Matching a target net spin moment per atom within a set of films with (010) faces

Among 10 films with (010) faces, one with a net spin moment per atom of 1.108 μB ± 0.040 μB is sought. Each candidate is calculated in turn, using r2SCAN in the unnamed plane-wave code. Before these calculations, all structures had been relaxed with PBEsol. Density of states near the Fermi level from earlier calculations, by candidate:

```
candidate,crystal structure,film,DOS within 0.2 eV of the Fermi level (states/eV per atom)
Fe2Ni(010),Immm,8.4 Å,0.76
Mn2CrFeAs4(010),–,"12 Å, Fe at the surface",0.57
CoNiB(010),Ima2,7.4 Å,0.58
Mn2Fe3Ni5B10(010),–,"7 Å, Mn at the surface",0.43
Al6CoNiRu4(010),Cmmm,18.5 Å,0.47
Co3B(010),Pnma,9.8 Å,0.71
AlFeCo(010),–,"8 Å, Al at the surface",0.52
MnW(010),Cmm2,4.2 Å,1.00
ScMnNi2P2(010),Pmc2_1,13.7 Å,0.54
TiRuO4(010),–,"13 Å, O at the surface",0.34
```

The choice relies on earlier results for films with (010) faces: where the density of states near the Fermi level is higher, the net spin moment per atom is mostly larger.

First candidate: Fe2Ni(010). Its net spin moment per atom is 2.154 μB.

A candidate with a lower density of states near the Fermi level should bring the value down. The next one is Mn2Fe3Ni5B10(010), whose density of states near the Fermi level is 0.43 states/eV per atom, and it gives 0.580 μB.

From a straight line through the last two points, the target corresponds to a density of states near the Fermi level of about 0.54 states/eV per atom. ScMnNi2P2(010), at 0.54 states/eV per atom, comes nearest among those left and yields 0.614 μB.

The value is too low. Co3B(010), with a higher density of states near the Fermi level of 0.71 states/eV per atom, comes next and gives 1.111 μB.

This is the crystal that was sought. The search ends.